For Al2Ga3InN6 (P3m1), a band gap of 1.885 eV is wanted, within 0.010 eV. The biaxial strain in the (0001) plane that gives it is found from HSE06@PBE calculations in GPAW. The crystal structures were relaxed beforehand with PBE. This is a different method. Calculations can be carried out at -2.4, -1.2, 0, +1.2 and +2.4 %, and at no other settings.

The first run is made at 0 %. It gives 1.975 eV. This result is too high. To find the direction, a second run is needed. At -1.2 %, it gives 1.923 eV. A straight line through the last two results points to about -2.1 %. The closest available setting, -2.4 %, gives 1.852 eV. The target of 1.885 eV is bracketed by -2.4 % and -1.2 %. These settings are neighbours, so nothing lies between them. Neither result is within the tolerance. -2.4 % gives the closest value, 1.852 eV. The estimate from a straight line between the two is about -1.8 %.